At which pressure does the density of Ta3SeI7 (P6_3mc) come to 8.017 g/cm³, within 0.060 g/cm³? We answer this with PBE+D3(BJ) calculations in the unnamed code. The workflow supports runs at 0, 2, 4 and 8 GPa and at no other settings.

The first run, at 0 GPa, gives 7.593 g/cm³. So far the result is too low. We know that pressure raises the density, and that points the search toward 2 GPa. The run with 2 GPa gave 8.022 g/cm³. That is inside the tolerance for a target of 8.017 g/cm³, so we stop after two runs. For reference, interpolation between the runs gives about 1.98 GPa for exactly 8.017 g/cm³.